This search looks for the biaxial strain in the (100) plane at which the minimum direct gap of YScInN3 (I4mm) equals 0.474 eV within 0.010 eV. Each run is an LDA calculation in FLEUR MaX-R8.1. For the structures, I used the result of a relaxation with PBE done before these runs. In this workflow I am limited to the settings -3, -2, -1 and 0 %.

My first run is at 0 % and gives 0.596 eV. Because the first run, at the end of the range, gave a value that was too high, I could only move in one direction. I chose −1 % and obtained 0.538 eV. The straight line through the last two results crosses the target at about −2.1 %. At the nearest setting, −2 %, I get 0.474 eV. With that, the target is met and no further runs are needed.